# Worked example: which biaxial strain in the (110) plane yields the wanted mean nearest-neighbour distance for ErP (rock salt)

The mean nearest-neighbour distance of ErP (rock salt) depends on the biaxial strain in the (110) plane. We look for the biaxial strain in the (110) plane at which it equals 2.8132 Å, within 0.0010 Å. All runs use PET-OMat-S in UPET. The allowed settings are 0, +1.2, +2.4 and +3.6 %, and no others.

We begin at 0 %. The result is 2.8067 Å. We have a value that is too low. It is known that stretching a crystal usually moves its atoms apart. That points the search toward +2.4 %. With +2.4 % we obtain 2.8211 Å. The linear estimate is +1.1 %. Of the available settings, +1.2 % is nearest. It yields 2.8135 Å. This lies within the tolerance, so we are done.